For AlGaSbAs (Pmm2), we want a phonon-limited hole mobility at 300 K of 1006.61 cm²/(V s) (within 20.00 cm²/(V s)) and ask which biaxial strain in the (001) plane gives it. Calculations with r2SCAN in VASP were used to find out. The mobility also draws on other calculations: HSE06 bands from VASP, and GGA electron–phonon couplings from Quantum ESPRESSO. The calculations could be done at -2.4, -1.6, -0.8 and 0 % only.

The run at 0 % comes out at 663.75 cm²/(V s). The value from the first run, at the extreme setting, was too low. With only one direction left to go, we moved on to -0.8 %. This run gave 858.01 cm²/(V s). Drawing a straight line through the last two results puts the target near -1.41 %, so we ran the closest available setting, -1.6 %, and got 1015.08 cm²/(V s). That is within the tolerance, so the search stops here.